Share of Te replaced by Se as a handle on the lattice parameter a of PbTe (Cmcm)

The goal is to find the share of Te replaced by Se at which the lattice parameter a for PbTe (Cmcm) comes to 4.37 Å, within 0.01 Å. I ran PET-OMAD-S calculations in UPET at several settings. Runs are limited to 0, 12.5, 50, 75 and 100 %, and no other settings are available.

First run: 12.5 %, giving 4.46 Å. The value is above the target, but a single run doesn't show the direction. A second run at 0 % gives 4.49 Å. Drawing a straight line through the last two results puts the target at roughly 50 %. The closest available setting, 50 %, gives 4.37 Å. This one is inside the tolerance, which ends the search.